**Biaxial strain in the (001) plane as a means of setting the volume per atom of Cd4SeS3 (Cm)**

At which biaxial strain in the (001) plane does the volume per atom of Cd4SeS3 (Cm) reach 25.43 Å³, within 0.06 Å³? Calculations with PET-OMAD-S in UPET 0.3.1 are used to answer this. Calculations are available at -4.5, -3, -1.5 and 0 % and at no other settings.

We begin at 0 %, where the calculation yields 25.57 Å³. The value so far is too high. Since stretching a crystal usually gives it more volume, the next setting is −3 %, which gives 24.91 Å³. The target lies between the results at −3 % and 0 %, so the next run is at −1.5 %, between the two. It gives 25.25 Å³. Although the results for the neighbouring settings −1.5 % and 0 % enclose the target of 25.43 Å³, both remain outside the tolerance. The best of them is 0 %, which gives 25.57 Å³. By linear interpolation the target would be reached at about −0.7 %.

All runs described above are collected in the following table, in the order in which they were carried out.

```
strain (%)  volume per atom (Å³)
0                          25.57
−3                         24.91
−1.5                       25.25
```